At what pressure does LiInTl2Cl6 (P-3m1) reach a band gap of 3.23 eV, to within 0.02 eV? To find out, we run PBE calculations in VASP 6.6.1 at several settings. The set of settings that can be run is fixed to 0, 2, 4 and 6 GPa.

To begin, we calculate at 0 GPa. The result is 3.56 eV. With the first run at the end of the range already too high, every remaining candidate lies on one side. The workflow picks 4 GPa and obtains 3.17 eV. We now know the target falls between 0 GPa and 4 GPa. At 2 GPa, between the two, we get 3.27 eV. The closest result is 3.27 eV, from 2 GPa, but it is still outside the tolerance. The target 3.23 eV lies between the results for the neighbouring settings 2 GPa and 4 GPa, and a linear estimate places it at about 2.8 GPa.